The question is which of 13 crystals that contain vanadium has a shear modulus of 79.04 GPa, within 4.00 GPa. The shear modulus is calculated for one candidate at a time with SevenNet-0 in SevenNet 0.13.0.

Earlier calculations provide the formation energy for all candidates. These values are collected below.

```
candidate,structure,formation energy (eV/atom)
ZrVMn,Imma,-0.1524
V4FeS8,F-43m,-0.8460
ScNb2VB4,P1,-0.7268
VMo2N3,P6_3/mmc,-0.6944
V2MnGa2Ni3,Pn-3m,-0.2905
Zr6Hf4VAlN12,C2,-1.5692
ZrHfTa2Nb2V2C8,R3m,-0.6343
HfVIr6,Fm-3m,-0.5872
VWSi2,Pmc2_1,-0.3693
Hf2TiVSi4,Pm,-0.6761
VNiSi,half-Heusler,-0.3364
Ti2VCN2,P-3m1,-1.2494
VW3Si5,Imm2,-0.3946
```

For crystals that contain vanadium, previous calculations indicate that the shear modulus is mostly lower where the formation energy is higher. The candidates are selected on this basis.

The search begins with VNiSi. Its shear modulus is 39.43 GPa. The value lies below the target. Choosing a lower formation energy, the next candidate is ScNb2VB4 at -0.7268 eV/atom, giving 79.01 GPa. The crystal thus meets the target of 79.04 GPa, and no further candidate is examined.